Which of these 11 crystals of two elements has an elastic constant C12 of 21.41 GPa, within 4.00 GPa? We calculate the elastic constant C12 one candidate at a time with revPBE in GPAW 26.7.0.

We already have the mean nearest-neighbour distance for all candidates from earlier calculations. Here they are.

| candidate | structure | mean nearest-neighbour distance (Å) |
|---|---|---|
| GaAs | zinc blende | 2.5146 |
| SiGe | wurtzite | 2.4378 |
| MgO | wurtzite | 2.0089 |
| PbSe | rock salt | 3.1319 |
| MgTe | wurtzite | 2.8402 |
| TiCo | CsCl type | 2.6031 |
| ScSb | rock salt | 2.9610 |
| ScBi | rock salt | 3.0357 |
| ZnO | rock salt | 2.1795 |
| PbTe | rock salt | 3.3074 |
| InAs | zinc blende | 2.6957 |

We can use what is known for crystals of two elements. In earlier results, those with a larger mean nearest-neighbour distance mostly had a lower elastic constant C12, so that is how we pick.

1. For ZnO, the first candidate, the elastic constant C12 is 130.99 GPa.
2. Too high. We move to a larger mean nearest-neighbour distance and take PbSe, with 3.1319 Å, which gives 12.17 GPa.
3. A linear estimate through the last two points suggests a mean nearest-neighbour distance near 3.0578 Å. ScBi, with 3.0357 Å, is the nearest candidate left, and it gives 21.43 GPa.

That matches the target 21.41 GPa within the tolerance, so this is the crystal we wanted.